Task: find the biaxial strain in the (001) plane at which the density of Y2TaNbO8 (C2) reaches 6.57 g/cm³ within 0.01 g/cm³, using PBEsol calculations in VASP 6.6.1. The search is restricted to the settings -2, -1, 0, +1 and +2 %.

The run at 0 % comes out at 6.64 g/cm³. The current value is too high. As stretching a crystal usually lowers its density, +2 % is the setting to try next. It gives 6.50 g/cm³. Drawing a straight line through the last two results gives roughly +1.0 %. The closest setting, +1 %, yields 6.57 g/cm³. The target of 6.57 g/cm³ is met within the tolerance, and the search stops here.